The task is to find the pressure at which Cr2MoO9 (P4/mmm) has a lattice parameter a of 3.62 Å, within 0.01 Å. The calculations use PET-MAD-S 1.6 in UPET 0.3.1. Runs are possible only at 0, 2.5, 5 and 10 GPa.

A first calculation at 0 GPa yields 3.67 Å.
So far the value is too high. It is known that pressure usually shortens the lattice parameters. This points to 2.5 GPa as the next setting. The result is 3.66 Å.
The linear estimate from the last two runs is about 12.5 GPa. The next run uses the nearest available setting, 10 GPa, and gives 3.62 Å.
This matches the target of 3.62 Å within the tolerance. The search stops here.